Dependence of the volume per atom of Ta3Nb3V2N8 (P3m1) on strain along [11-20] under uniaxial stress

At which strain along [11-20] under uniaxial stress does the volume per atom of Ta3Nb3V2N8 (P3m1) come to 10.27 Å³, within 0.01 Å³? We answer this with r2SCAN calculations in VASP 6.6.1. Calculations are available only at -3, -2, -1 and 0 %.

We begin at −2 %, which gives 10.20 Å³. It is known that stretching a crystal usually gives it more volume. As the result was too low, the search moved to −1 % and obtained 10.26 Å³. With this, the search for 10.27 Å³ is complete after two runs.